Sought is the pressure at which BaCaHf2O6 (I-42m) has a lattice parameter a of 5.6899 Å (within 0.0030 Å). Calculations with r2SCAN+D3(BJ)-ATM in the unnamed code are used for this. Runs may be carried out at 0, 1.5, 3 and 4.5 GPa, and at no other settings.

A first run at 0 GPa gives 5.7283 Å. Because pressure usually shortens the lattice parameters, a value that is too high indicates on which side the next setting should lie. The setting 1.5 GPa was taken and yielded 5.7083 Å. The last two runs are joined by a straight line, which meets the target at about 2.9 GPa. The nearest setting, 3 GPa, gives 5.6889 Å. Since the tolerance is satisfied, the search stops at this point, after three runs.